To find out at which biaxial strain in the (001) plane the strain normal to the plane of Ta2Nb2V2C5N (Pm) equals -2.437 % within 0.300 %, a series of PBEsol runs was made in VASP 6.6.1. Runs exist for -2, -1, +1 and +2 % and for no other settings.

A first calculation at -1 % comes out at 1.400 %. The value so far is too high. Since a crystal that is stretched in a plane usually gets thinner across it, the next setting to try is +1 %, which gives -1.320 %.

A linear estimate from the last two runs points to about +1.8 %. We use +2 %, the closest setting available, and get -2.539 %. It is within the tolerance, so the search is done after three runs.